In this example we had 15 crystals that contain lead and wanted to find one with an effective electron mass of 0.144 mₑ, within 0.010 mₑ. We calculated the effective electron mass with r2SCAN in the unnamed plane-wave code, one candidate at a time. All structures had been relaxed with PBEsol before we ran the calculations described here. The following table shows the band gap for each candidate, taken from earlier calculations.

```
candidate              band gap (eV)
Ba3SrZr2Pb2O12 (I4mm)           1.05
Ba2PbAs2 (Cmc2_1)               0.45
Ba2SnPbO6 (I4/m)                0.71
In2Pb3O5F2 (I4/mmm)             2.30
Tl2Pb3O5F2 (I4/mmm)             0.58
Ba2TiPbO6 (Fm-3m)               2.03
ZnPb6Te7 (R-3m)                 0.36
RbTlPb2I6 (P4/mmm)              1.69
Cu4PbP10 (R3m)                  0.52
Zr2Pb3S7 (I4/mmm)               0.65
SiGe2PbO8 (Cmm2)                1.40
Ba2ZrPbO6 (I4/m)                2.70
Ba2HfPbO6 (I4/m)                2.78
CdPb3Te4 (R-3m)                 0.50
Cs2GePbCl6 (Fm-3m)              1.55
```

We used a trend seen in earlier results for crystals that contain lead: those with a larger band gap mostly had a larger effective electron mass. This guided which candidate we picked.

The first candidate was SiGe2PbO8, and its effective electron mass came out as 0.219 mₑ.

We were above the target. Following the rule of thumb, we tried Ba2SnPbO6, whose band gap of 0.71 eV is smaller. The result was 0.292 mₑ.

With Ba2SnPbO6 the value went the wrong way, even though the rule of thumb said otherwise. The band gap was clearly not the only factor. We kept searching. Since the value was too high, the next candidate needed a smaller band gap. We took ZnPb6Te7 (0.36 eV), which gave 0.141 mₑ.

That was close enough: ZnPb6Te7 gave 0.141 mₑ. We needed three runs to find it.